Screening crystals of space group P2_1/c for a target value of band gap

The task is to find one of 13 crystals of space group P2_1/c whose band gap is 5.073 eV, within 0.200 eV. The band gap is obtained from calculations with PBEsol in VASP 6.6.1, made for a single candidate at a time.

The mean atomic mass is already known for every candidate and is listed in the table below.

| candidate | mean atomic mass (u) |
|---|---|
| Sr3Ge2As4 | 78.6 |
| SnSiO4 | 35.1 |
| Na2PdF4 | 32.6 |
| PdPtAs4 | 100.2 |
| MgAlPO5 | 20.3 |
| NaAuCl4 | 60.3 |
| CaSc2ZrO6 | 31.7 |
| Zn3N2O8 | 27.1 |
| ZrTiO4 | 33.8 |
| RbBSe3 | 66.6 |
| TaNbO4 | 56.3 |
| CO2 | 14.7 |
| CoAuTe4 | 127.7 |

Earlier results for crystals of space group P2_1/c show that those with a higher mean atomic mass mostly have a smaller band gap. This guides the choice among the candidates. We begin with PdPtAs4, for which the calculation gives 0.000 eV. The value is below the target, and the next candidate is therefore CO2, whose mean atomic mass of 14.7 u is lower. Its result is 6.206 eV. Taking the last two results as lying on a straight line, one expects the target near a mean atomic mass of 30.3 u. We therefore calculate CaSc2ZrO6, whose mean atomic mass of 31.7 u is the closest left, and obtain 3.224 eV. The last two results, read as a straight line, place the target at a mean atomic mass of about 21.2 u. This points to MgAlPO5, the nearest of the remaining candidates at 20.3 u, which gives 5.087 eV. That agrees with 5.073 eV within the tolerance, so this crystal is the one we were looking for.